### Search over strain along [100] under uniaxial stress for a given uniaxial stress of K2MnS2 (Ibam)

At which strain along [100] under uniaxial stress does the uniaxial stress of K2MnS2 (Ibam) come to -0.34 GPa, within 0.03 GPa? Calculations with MACE-MPA-0+D3(BJ) in MACE are used to answer this. Only the following settings can be computed: -1.6, -0.8, +0.8 and +1.6 %.

At -0.8 %, the first calculation gives -0.16 GPa. The value so far is too high. Since more stretching needs more tensile stress, the next setting is -1.6 %, which gives -0.35 GPa. With this result the target of -0.34 GPa is met within the tolerance, after two runs in total. An interpolation between the runs puts the exact value of -0.34 GPa at about -1.558 %.